**Locating the pressure at which SnPbSeO2 (I4mm) reaches the wanted density of states near the Fermi level**

At which pressure does the density of states near the Fermi level of SnPbSeO2 (I4mm) come to 0.364 states/eV per atom, within 0.006 states/eV per atom? We answer this with PBEsol runs in GPAW 26.7.0. We can run the calculations only at 0, 3, 6 and 9 GPa.

First run at 0 GPa: 0.409 states/eV per atom. At the extreme setting tried first, the value is too high, so only one direction is open. The next run takes 3 GPa and returns 0.362 states/eV per atom. The result falls within the tolerance, and the search ends.